# Which pressure gives the wanted lattice parameter a for BaSrPdO3 (Imm2)

The lattice parameter a of BaSrPdO3 (Imm2) should come to 3.54 Å, within 0.01 Å. I search over the pressure, with MACE-MPA-0 in MACE 0.3.16. Runs are possible at 0, 3, 6 and 12 GPa only.

First run, at 0 GPa: 3.74 Å. So far the result is too high. I know that pressure usually shortens the lattice parameters. That points to 3 GPa, and there I got 3.67 Å. A linear estimate gives about 8.6 GPa. I take 6 GPa, the nearest setting, and get 3.62 Å. The last two points, joined by a straight line, put the target near 10.8 GPa. Closest available: 12 GPa. It gives 3.54 Å. That is within the tolerance, so I stop here.